## Selecting a crystal with a prescribed maximum atomic spin moment from films that contain chromium

To find a maximum atomic spin moment of 3.273 μB within 0.060 μB among 11 films that contain chromium, the candidates are calculated one by one with PBEsol in VASP.

The mean nearest-neighbour distance of the candidates, as obtained in earlier calculations, is summarised in the following table.

| candidate | crystal structure | film | mean nearest-neighbour distance (Å) |
|---|---|---|---|
| TiCrN2(110) | P4/mmm | 6.2 Å | 2.04 |
| CrSe(11-20) | NiAs type | 7.4 Å | 2.49 |
| CrB2(11-20) | P6/mmm | 4.4 Å | 1.87 |
| CrCuS2(11-20) | R3m | 5.2 Å | 2.23 |
| CrFeSi2(001) | P2_1 | 9.0 Å | 2.27 |
| Ti2CrN3(001) | Immm | 17.5 Å | 2.03 |
| CrSb(11-20) | NiAs type | 3.9 Å | 2.66 |
| Cr2SeO3(100) | – | 9 Å, Se at the surface | 1.92 |
| CrSb2(001) | Pnnm | 6.3 Å | 2.62 |
| Cr5S4O6(001) | – | 7 Å, S at the surface | 1.88 |
| Cr2SbTe(11-20) | P-6m2 | 6.0 Å | 2.65 |

Earlier results for films that contain chromium show that those with a larger mean nearest-neighbour distance mostly have a larger maximum atomic spin moment. This guides the choice of candidates.

For CrSb2(001), the first candidate, the calculation gives 3.413 μB.

Too high a value calls for a smaller mean nearest-neighbour distance, so CrFeSi2(001) (2.27 Å) follows. It gives 1.716 μB.

Because the result is too low, CrSe(11-20) is calculated next. Its mean nearest-neighbour distance of 2.49 Å is larger, and it yields 3.256 μB.

The crystal therefore meets the requirement, and no further candidate is examined.